Among 10 crystals that contain oxygen, we looked for one with an elastic constant C11 of 409 GPa, within 10 GPa. The elastic constant C11 was calculated with r2SCAN in the unnamed code, candidate by candidate. Earlier calculations gave the volume per atom of each candidate. The table lists them.

| candidate | structure | volume per atom (Å³) |
|---|---|---|
| KLaHfO4 | P4/nmm | 15.7 |
| ScAlAg2O4 | P-3m1 | 12.4 |
| SrMnSeO6 | P312 | 12.5 |
| HfO2 | P4_2/nmc | 11.1 |
| PbZrO3 | cubic perovskite | 14.4 |
| ZnO | wurtzite | 11.8 |
| MgZnHgO3 | P3m1 | 13.4 |
| LuNbSi2O8 | I-4m2 | 10.8 |
| K3NaS2O8 | P-3m1 | 14.5 |
| K2O | antifluorite | 21.5 |

Among crystals that contain oxygen, a larger volume per atom had mostly gone with a lower elastic constant C11 in earlier results. We used this to choose. The search began with MgZnHgO3, which gave 150 GPa. That was too low. So a crystal with a smaller volume per atom came next: LuNbSi2O8, with 10.8 Å³. It gave 414 GPa. That result lay within the tolerance. This was the crystal looked for, found after two runs.